Tuning the density of states near the Fermi level of NaCu4S4 (P-3m1) by share of S replaced by O

The share of S replaced by O required for NaCu4S4 (P-3m1) to have a density of states near the Fermi level of 0.329 states/eV per atom, within a tolerance of 0.005 states/eV per atom, is found through a series of SCAN calculations in GPAW. The geometries used here come from an earlier relaxation with PBE. Calculations are available only at the settings 0, 25, 50 and 75 %.

At 0 %, the initial run gives 0.253 states/eV per atom.

The value from the first run, made at the end of the available range, is too low. The search accordingly moves to the settings that remain on one side, beginning with 25 %, which gives 0.283 states/eV per atom.

By a linear estimate through the last two points, the target lies at about 63 %. The next run therefore uses 75 % and gives 0.352 states/eV per atom.

A straight line through the last two runs reaches the target at about 58 %. The nearest available setting is 50 %, which gives 0.329 states/eV per atom.

This satisfies the tolerance, which concludes the search.